# Finding a crystal with a chosen minimum direct gap among crystals that contain arsenic

Here we search among crystals. There are 11 crystals that contain arsenic to choose from. We want a minimum direct gap of 1.311 eV (within 0.050 eV). Each calculation uses GPAW 26.7.0 with WC and covers one candidate. Keep in mind where the structures come from. They were relaxed earlier with PBEsol.

To guide the choice, we use the mean atomic mass. It is known for all candidates, as listed below.

| candidate | structure | mean atomic mass (u) |
|---|---|---|
| Al4SbAs2P | Pm | 51 |
| Al4AsP3 | Pm | 34 |
| AlAs | wurtzite | 51 |
| GaAlAs2 | I-42d | 62 |
| Al2InAsP2 | P3m1 | 51 |
| ScAsO4 | I4_1/amd | 31 |
| Al2GaIn2As5 | Imm2 | 73 |
| Si3As4 | P31c | 55 |
| Hg3AsSe4I | P6_3mc | 124 |
| AlInAs2 | P3m1 | 73 |
| Ag5AsS4 | Cmc2_1 | 74 |

We can use a trend seen in crystals that contain arsenic. Those with a higher mean atomic mass mostly have a smaller minimum direct gap.

Candidate one is Si3As4, with a result of 0.248 eV. With the result below the target, the search moved to Al4AsP3, whose mean atomic mass is lower at 34 u, and obtained 1.315 eV. That is our crystal. In total we made two runs.